Here the candidates are 11 crystals that contain phosphorus, and the target is a basal-plane lattice thermal conductivity at 300 K of 31 W/(m K) within 2 W/(m K). We compute it with PET-OMat-S+D3(BJ) in UPET for one crystal at a time.

From earlier calculations we have the following values of transverse speed of sound for the candidates.

| candidate | transverse speed of sound (km/s) |
|---|---|
| Al2BAsP2 (I-4m2) | 4.09 |
| GaInBP3 (P3m1) | 2.61 |
| Al2GaP2N (I-4m2) | 4.24 |
| Ga4In3P7 (R3m) | 2.92 |
| CsCdP (P4/nmm) | 1.76 |
| GaInP2 (P3m1) | 2.88 |
| Al2AsP (P3m1) | 3.69 |
| AlGaIn2P4 (P-4m2) | 2.99 |
| RbCdP (P4/nmm) | 1.90 |
| CsZnP (P-6m2) | 2.15 |
| Mg2PI (R-3m) | 2.80 |

Previous results for crystals that contain phosphorus indicate that the basal-plane lattice thermal conductivity at 300 K is mostly higher when the transverse speed of sound is higher. That helps us choose among the candidates. The first calculation, for CsZnP, gives 5 W/(m K). As the value falls short of the target, the next candidate is chosen with a higher transverse speed of sound. This is Ga4In3P7 (2.92 km/s), which yields 32 W/(m K). That makes it the crystal we set out to find.